Search for a target minimum direct gap among crystals that contain tin

The aim is to find which of 9 crystals that contain tin has a minimum direct gap of 2.45 eV, within 0.10 eV. The minimum direct gap is calculated for one candidate at a time with HSE06 in VASP 6.6.1. The calculations used crystal structures relaxed with PBEsol.

The following table gives the known mean atomic mass of every candidate.

| candidate | structure | mean atomic mass (u) |
|---|---|---|
| Si3SnO8 | P3m1 | 28 |
| ZrSnO4 | Cmmm | 46 |
| CdHgSn2Te4 | Cm | 133 |
| Sr2TiSnS6 | P-3m1 | 53 |
| SiSn6O8 | P6_3mc | 58 |
| HfPdSn | half-Heusler | 135 |
| SiSnSe4 | C2 | 77 |
| GeSn3O8 | Pmmm | 46 |
| HfSiGeSnO8 | P2 | 44 |

For crystals that contain tin, earlier results indicate that the minimum direct gap is mostly smaller when the mean atomic mass is higher. This rule guided the next choice.

ZrSnO4 is calculated first. Its minimum direct gap is 3.85 eV.

The result is too high, so a crystal with a higher mean atomic mass is chosen next: SiSnSe4, with 77 u. It gives 1.88 eV.

A straight line through the last two results puts the target at a mean atomic mass of about 68 u. Of the crystals left, SiSn6O8 comes nearest, at 58 u, and gives 2.42 eV.

This is the crystal being searched for, and the search ends after three runs.